Adjusting biaxial strain in the (001) plane to obtain a given density for CsRbSiI5Br (Imm2)

The aim is to find, by calculation with r2SCAN in GPAW 26.7.0, the biaxial strain in the (001) plane for which the density of CsRbSiI5Br (Imm2) equals 4.22 g/cm³ within 0.01 g/cm³. Calculations are available at 0, +0.8, +1.6 and +2.4 % and at no other settings.

The first run, at +1.6 %, gives 4.25 g/cm³. The value so far is too high. Since stretching a crystal usually lowers its density, the next setting is +2.4 %, which gives 4.22 g/cm³. Since this falls within the tolerance, the search is complete.